Adjusting the biaxial strain in the (100) plane to reach a set density in Ca2WTeO8 (I-4)

To establish the biaxial strain in the (100) plane that gives Ca2WTeO8 (I-4) a density of 5.332 g/cm³ (tolerance 0.007 g/cm³), a series of MACE-MPA-0 calculations was performed with MACE. Runs are available at -3, -2, -1 and 0 % and at no other settings.

The first run was performed at 0 % and gave 5.237 g/cm³. The next setting, -1 %, was selected on physical grounds: the value so far was too low, and stretching a crystal usually lowers its density. This run gave 5.284 g/cm³. The last two results, joined by a straight line, point to about -2.0 %. A calculation at the nearest available setting, -2 %, gave 5.333 g/cm³. With this value inside the tolerance, the search was concluded.